## Search among crystals of four elements for a crystal with a specified maximum zone-centre phonon frequency without LO shift

We searched 11 crystals of four elements for a crystal whose maximum zone-centre phonon frequency without LO shift equals 435.5 cm⁻¹ to within 30.0 cm⁻¹, calculating one candidate at a time with PET-OMat-S+D3(BJ) in UPET 0.3.1. The table below gives the mean nearest-neighbour distance for each candidate, as obtained in previous calculations.

```
candidate    structure  mean nearest-neighbour distance (Å)
NaLaMg4Sb4        P2/m                                2.914
TaNb2BiO10        Amm2                                1.909
MgZn2SeS2         P3m1                                2.362
Hg5TeSe2S2         R3m                                2.628
Bi2Sb2Se3S3        R3m                                2.783
SrLiTiH6         F-43m                                1.957
Rb2SnPbCl6      P4/mmm                                3.008
Al3Ga2InSb6         Pm                                2.672
Ag2BiSbS4         C2/m                                2.742
CdHgTeSe          Pmm2                                2.716
AlIn4Sb3As2        R3m                                2.676
```

For crystals of four elements, previous results indicated that a larger mean nearest-neighbour distance was mostly accompanied by a lower maximum zone-centre phonon frequency without LO shift. This trend was used to choose the next candidate.

1. The initial candidate, Bi2Sb2Se3S3, gave a maximum zone-centre phonon frequency without LO shift of 263.1 cm⁻¹.
2. The next candidate, Al3Ga2InSb6, was chosen for its smaller mean nearest-neighbour distance of 2.672 Å, because the previous value was too low. It gave 325.7 cm⁻¹.
3. A linear estimate from the two most recent results put the target near a mean nearest-neighbour distance of 2.477 Å. The closest remaining candidate was MgZn2SeS2, with 2.362 Å, which yielded 361.2 cm⁻¹.
4. The result was too low, so a crystal with a smaller mean nearest-neighbour distance was chosen next: SrLiTiH6, with a mean nearest-neighbour distance of 1.957 Å. It gave 1564.8 cm⁻¹.

The search ended without a match. From the results obtained and the rule that guided the search, the mean nearest-neighbour distance of the wanted crystal was expected to lie between 1.957 Å and 2.362 Å, but none of the untried candidates fell in that range. The closest result was that of MgZn2SeS2, at 361.2 cm⁻¹.